## Finding a crystal with a given elastic constant C11 among crystals of space group P-6m2

Using PET-OMat-S in UPET, we look through 17 crystals of space group P-6m2 one by one for an elastic constant C11 of 304.70 GPa, within 20.00 GPa. Earlier calculations provide the volume per atom for every candidate, shown here.

```
candidate,volume per atom (Å³)
TiMo3N4,9.99
ScNbFe4,13.59
TiAlW,16.07
KHgCO3F,15.55
InCuSn2,24.28
Sr2Cd5Pt5,21.82
BaLu2Zr,32.11
CsBa2PCl2,38.41
Al6CuPt,16.16
ZrVN2,10.31
TaW2C3,10.88
RhRu3,13.84
TiNbC2,11.31
HfNbAl3C4,11.60
Fe2PI,17.15
RbTiPBr2,30.39
Zr3Hf2Ga,22.06
```

Earlier results for crystals of space group P-6m2 show that those with a larger volume per atom mostly have a lower elastic constant C11, which guides the choice.

We start with Zr3Hf2Ga, which gives 153.60 GPa. Since the value is too low, a crystal with a smaller volume per atom comes next. That is TiAlW, at 16.07 Å³, and it yields 316.45 GPa. This is the crystal in question, found after two runs.